### Ga2TeS (Ima2): adjusting the biaxial strain in the (001) plane to set the strain normal to the plane

The task is to find the biaxial strain in the (001) plane that gives Ga2TeS (Ima2) a strain normal to the plane of -2.8 % within 0.3 %. Each run is a PBE calculation in GPAW. Calculations can only be done at -1.5, -0.75, +0.75 and +1.5 %.

A first calculation at -1.5 % returns 2.8 %.

So far the value is too high. The next setting follows from the fact that a crystal that is stretched in a plane usually gets thinner across it, which points to +0.75 %. Its result is -1.4 %.

From the last two runs, a linear estimate lands at about +1.50 %. At +1.5 %, the closest setting available, the result is -2.8 %.

That meets the target within the tolerance, and the search ends there.